## Setting the mean nearest-neighbour distance of Fe2CoPt (Cmcm) by variation of shear strain between [010] and [100]

Target for this series: a mean nearest-neighbour distance of 2.438 Å for Fe2CoPt (Cmcm), within 0.002 Å, by adjusting the shear strain between [010] and [100]. Calculations are done with EAM in LAMMPS. No settings other than 0, +1.5, +3 and +4.5 % could be computed in this series.

The series began at 0 %, with a result of 2.443 Å. Because the first run was made at the extreme setting and its result was too high, the search can proceed in one direction only. The run at +1.5 % followed and gave 2.438 Å. The result agrees with the target of 2.438 Å within the tolerance, so no further runs are needed. The search took two runs.